The aim is to determine the share of Na replaced by Li for which Na3Sb (P6_3/mmc) attains a volume per atom of 24.439 Å³, within a tolerance of 0.500 Å³. The calculations are carried out in VASP with PBEsol. Calculations are available only at the following settings: 0, 33.3, 50, 83.3 and 100 %.

A first calculation at 33.3 % returns 25.853 Å³.
The value is too high, and one run alone does not indicate how the setting should change. A second calculation at 0 % yields 28.972 Å³.
From the last two runs, a linear estimate puts the target at about 48 %. Of the settings available, 50 % lies closest, and there the result is 24.449 Å³.
The result is within the tolerance, so no further run is needed. In total, three runs were made.

The runs described above are listed below in the order in which they were carried out.

| share replaced (%) | volume per atom (Å³) |
|---|---|
| 33.3 | 25.853 |
| 0 | 28.972 |
| 50 | 24.449 |